# Finding the right isotropic strain for a chosen energy above the undeformed crystal in CdGa2Te4 (I-4)

We set out to find which isotropic strain gives CdGa2Te4 (I-4) an energy above the undeformed crystal of 15 meV/atom, within 1 meV/atom, by calculating with PBEsol in the unnamed plane-wave code. Only certain settings are open to the calculations here, namely -3, -2.25, -1.5 and -0.75 %.

We begin at -0.75 %, which yields 2 meV/atom. So far the value is too low. Since the energy rises as the crystal is deformed further, the next setting to try is -2.25 %, which gives 15 meV/atom. That is within the tolerance, so the search stops here.